Calculations with PBE in GPAW 26.7.0 are used to find the biaxial strain in the (110) plane at which the density of GePb (zinc blende) is 6.99 g/cm³, within 0.01 g/cm³. Within the present scheme, calculations are possible exclusively at 0, +0.75, +1.5 and +2.25 %.

The search begins at +2.25 %, where the value is 6.78 g/cm³. The current value is too low. It is known that stretching a crystal usually lowers its density. The search therefore moves to +0.75 %, which yields 6.92 g/cm³. From a linear estimate based on the last two runs, the target lies at about 0.00 %. The next run is therefore made at 0 %, the nearest available setting, and gives 6.99 g/cm³. The target, 6.99 g/cm³, is thus reached within the tolerance after three runs.

For reference, the runs described above are tabulated below in the sequence in which they were carried out.

```
strain (%)  density (g/cm³)
2.25                   6.78
0.75                   6.92
0                      6.99
```